We search for the pressure that brings the volume per atom of Sr2MgTeO6 (P4/mmm) to 12.615 Å³ within 0.040 Å³, using PBEsol in the unnamed code. The available runs cover 0, 2, 4 and 6 GPa and no settings in between.

Starting at 0 GPa, the result is 12.927 Å³. The current result is too high, and pressure lowers the volume per atom. The search therefore tries 4 GPa next and obtains 12.502 Å³. The straight line through the two latest runs hits the target at about 2.9 GPa. We take 2 GPa, the nearest setting, and obtain 12.704 Å³. The available settings do not include one that hits the target. Settings 2 GPa and 4 GPa are adjacent and their results enclose 12.615 Å³, but both miss the tolerance. Setting 2 GPa gives the closer value, 12.704 Å³. A straight line through the two results crosses the target at about 2.9 GPa.